**Matching a target lattice parameter a in PbS (rock salt) through the share of S replaced by Te**

At what share of S replaced by Te does PbS (rock salt) get a lattice parameter a of 6.36 Å, within 0.02 Å? Calculations with PBEsol in Quantum ESPRESSO answer that. Runs were only possible at 0, 25, 50, 75 and 100 %, so the answer is limited to those points.

Starting at 75 %, the result is 6.32 Å.

Since the value is too low and a single point gives no direction, I tried 25 % next, which gives 6.05 Å.

That step went the wrong way, so the next run is at 100 %, on the other side. It gives 6.43 Å.

In the end no available setting works. The target, 6.36 Å, lies between the results of the neighbouring settings 75 % and 100 %, and both fall outside the tolerance. 75 % is closest, at 6.32 Å, and a straight-line estimate between the two puts the target near 84 %.